Biaxial strain in the (001) plane as a control on the minimum direct gap of SrTiO3 (cubic perovskite)

This search targets a minimum direct gap of 2.11 eV, within 0.01 eV, for SrTiO3 (cubic perovskite). The variable is the biaxial strain in the (001) plane, and LDA calculations in SIESTA 5.4.2 supply each value. Runs are available at 0, +1.5, +3 and +4.5 % and at no other settings.

At +3 %, the first calculation yields 2.05 eV. The first value is too low, but the way up is not yet clear. A run at +1.5 % gives 2.11 eV. This is within the tolerance of the target value, so the search ends.